**Screening crystals that contain germanium for a given effective electron mass**

Using SIESTA 5.4.2 with AM05, the effective electron mass is calculated for candidates from 11 crystals that contain germanium, one at a time, until one reaches 0.353 mₑ within 0.010 mₑ. Each structure had already been relaxed with PBEsol, and these calculations were performed on the resulting geometries.

The band gap of each candidate is known from earlier calculations and is listed below.

```
candidate          band gap (eV)
SiGeO4 (P-42_1m)             2.6
Zn2GeSn2O8 (C2/m)            1.6
SiGeAs2O (Cc)                0.8
SiGeO4 (P2)                  4.0
HfGeO4 (Pmmn)                1.1
SiGe (R3m)                   0.5
Si2GeO6 (C2)                 4.7
SiGe3Sn2N8 (C2/m)            0.9
InAgGe2O6 (R-3)              1.1
HfSi2GeO8 (Imm2)             2.5
Hf2SiGeO8 (I-4)              4.4
```

For crystals that contain germanium, previous results indicate that the effective electron mass is mostly larger where the band gap is larger, and the search makes use of this.

The search starts with Si2GeO6, which gives 0.574 mₑ. This is too high, so a crystal with a smaller band gap comes next: SiGeO4 (P2), whose band gap is 4.0 eV. It gives 0.528 mₑ. With the value above the target, a candidate with a smaller band gap is needed, and SiGeO4 (P-42_1m) (2.6 eV) gives 0.356 mₑ. The result is within tolerance of the target, which identifies this as the crystal sought.